The search for a given Young's modulus among crystals of space group P4/mmm

This section searches 16 crystals of space group P4/mmm for one whose Young's modulus equals 163.55 GPa, allowing a deviation of 10.00 GPa. Each candidate is calculated separately in UPET with PET-OMat-S.

Values of the volume per atom, obtained in earlier calculations, are available for all candidates and are given below.

| candidate | volume per atom (Å³) |
|---|---|
| ScAlAs2 | 20.10 |
| Re5Mo3 | 15.38 |
| InPd2Sb | 18.93 |
| NiMo | 13.12 |
| Cu7Ir | 12.22 |
| ZrCrN2 | 10.90 |
| TiTaNb2N4 | 10.68 |
| ZnHgSeS | 20.76 |
| Al9Ni2Pt | 14.35 |
| Ta2Al5Rh | 15.95 |
| Mn2GaRh | 14.23 |
| FeCo2Ni | 11.01 |
| ZrHfCN | 12.34 |
| CoNi2Pt3 | 13.36 |
| CoPtSi4 | 14.41 |
| TaNbN2 | 10.92 |

Among crystals of space group P4/mmm, a larger volume per atom has generally been found to accompany a lower Young's modulus in earlier results. The selection of candidates is guided accordingly.

The calculation for CoNi2Pt3, taken first, gives 231.13 GPa.

This value is too high, so a crystal with a larger volume per atom is considered next: Re5Mo3, whose volume per atom is 15.38 Å³. It gives 258.03 GPa.

Against the expected tendency, Re5Mo3 takes the value further from the target. Evidently, the volume per atom does not determine the outcome on its own. To lower the result, a candidate with a larger volume per atom is selected, namely InPd2Sb (18.93 Å³). It yields 38.76 GPa.

The straight line defined by the last two results reaches the target at a volume per atom of approximately 16.91 Å³. The next calculation is therefore made for Ta2Al5Rh, whose volume per atom of 15.95 Å³ is closest, and gives 165.59 GPa.

With this result, the crystal sought has been found, the target of 163.55 GPa having been met after four runs.